For Cd8Te6SeS (Pmm2), the share of Cd replaced by Hg giving a Debye temperature of 144.16 K within 1.00 K is sought through MACE-MPA-0+D3(BJ) calculations in MACE 0.3.16. We considered exclusively the values 0, 37.5, 50 and 100 %.

Initially, at 50 %, the value is 141.24 K. This is too low, and one run does not indicate the direction, so a second run at 100 % follows. It gives 128.66 K.

Following a straight line through the latest pair of runs points to roughly 38 %. The calculation at 37.5 % returns 144.41 K. This lies within the tolerance of the target, so the search ends after three runs.